Target in-plane stress of Mg2Co3Ni3C2 (P-4m2): scan over biaxial strain in the (001) plane

At which biaxial strain in the (001) plane does the in-plane stress of Mg2Co3Ni3C2 (P-4m2) come to -10.9 GPa, within 1.0 GPa? Runs with MACE-MPA-0 in MACE 0.3.16 were made to find out. Runs were possible only at the following settings: -3, -1.5, +1.5 and +3 %.

The run at -1.5 % came first and gave -5.1 GPa.

The result up to this point was too high, and more stretching needs more tensile stress. The search therefore went on with -3 %, which gave -10.9 GPa. With this the target was reached within the tolerance. The search took two runs in total.